The pressure at which the lattice parameter c of TiSnPb2O6 (P4mm) reaches 7.95 Å, within 0.02 Å, is sought. It is determined by calculations with PBEsol in VASP. No settings other than 0, 3, 6 and 12 GPa are available for runs.

The search is begun at 0 GPa, where 8.17 Å is found. Because pressure usually shortens the lattice parameters, a value that is too high indicates on which side the search should continue. Accordingly, 6 GPa is tried next, and 8.00 Å is obtained. The result moved toward the target without reaching it. Continuing to 12 GPa gives 7.89 Å. Although the target of 7.95 Å lies between the results for the adjacent settings 6 GPa and 12 GPa, both results are outside the tolerance, and the search is closed without a match. The closest value, 8.00 Å, is obtained at 6 GPa. Interpolating linearly between the two results gives about 8.7 GPa for the target.